Finding the strain along [001] under uniaxial stress at which Tl2BiSb (P4/mmm) attains a target mean nearest-neighbour distance

To find the strain along [001] under uniaxial stress that gives Tl2BiSb (P4/mmm) a mean nearest-neighbour distance of 3.257 Å within 0.002 Å, I ran a series of PET-OMAD-S calculations with UPET. I could run the calculations only at the following settings: -2, -1, 0, +1 and +2 %.

The starting point was 0 %, where the value came out as 3.283 Å. The value was too high. Since one run alone does not indicate the direction, a second run followed at +1 %, giving 3.269 Å.

A straight line through the last two runs reaches the target at about +1.9 %. The nearest available setting is +2 %, and it gave 3.258 Å. With this value inside the tolerance, I ended the search, having made three runs.